Which of 10 crystals that contain aluminium had a minimum direct gap of 4.539 eV, to within 0.100 eV, was determined by calculating one candidate at a time with PBE0 in PySCF. The crystal structures had been relaxed beforehand with PBEsol. The table below gave the known mean atomic mass of each candidate.

```
candidate    structure  mean atomic mass (u)
AlB2PN2           P3m1                 17.93
ScAlInN3          P3m1                 38.13
Al4Sb3P           Pmm2                 63.02
AlH3              R-3c                  7.50
YScAlN3           P3m1                 33.81
Al3InSb2As2      P-4m2                 73.64
AlIn2Sb3          P3m1                103.65
GaAlSb2           P3m1                 85.06
GaAlSb2          P-4m2                 85.06
GaAlP2           P-4m2                 39.66
```

The choice of candidates followed earlier results for crystals that contain aluminium, in which a higher mean atomic mass mostly came with a smaller minimum direct gap.

First, AlIn2Sb3 was calculated, giving 1.408 eV. Since the value was below the target, the search moved to a lower mean atomic mass with AlB2PN2, at 17.93 u, which gave 3.039 eV. The result fell short of the target, and AlH3, whose mean atomic mass was 7.50 u, was chosen for its lower mean atomic mass. It gave 4.573 eV. This was the crystal that had been looked for, and the search ended.